# Finding a crystal with a given maximum zone-centre phonon frequency without LO shift among crystals that contain calcium

Among 13 crystals that contain calcium, we look for one with a maximum zone-centre phonon frequency without LO shift of 306.8 cm⁻¹ ± 20.0 cm⁻¹. Candidates are calculated one by one with PET-OMAD-S in UPET 0.3.1.

Known values of mean atomic mass for all candidates:

| candidate | structure | mean atomic mass (u) |
|---|---|---|
| BaCaMg4As4 | P2/m | 57.4 |
| CaClF | P4/nmm | 31.5 |
| CaHg2Bi2 | P-3m1 | 171.8 |
| Ca6As2Br3Cl3 | Pmmm | 52.6 |
| CaMg2N2 | P-3m1 | 23.3 |
| CaF2 | fluorite | 26.0 |
| CaLaCu4Ge4 | C2/m | 72.4 |
| CaCN2 | R-3m | 20.0 |
| Ca2HN | P-3m1 | 23.8 |
| BaCaSb4 | Pm | 110.7 |
| Ca2CuO3 | Immm | 31.9 |
| CaMgZn4As4 | P2/m | 62.6 |
| Ca2CdSnS4 | P4/mmm | 54.9 |

In earlier results on crystals that contain calcium, the maximum zone-centre phonon frequency without LO shift was mostly lower for those with a higher mean atomic mass. This trend guides the choice. The search starts with Ca2HN, which yields 742.5 cm⁻¹. To bring the value down, the next choice has a higher mean atomic mass: CaMgZn4As4, with 62.6 u, giving 237.4 cm⁻¹. By a linear estimate, the target corresponds to a mean atomic mass of about 57.3 u. The next candidate is BaCaMg4As4, nearest at 57.4 u, which gives 297.1 cm⁻¹. The result meets the target, so this crystal ends the search.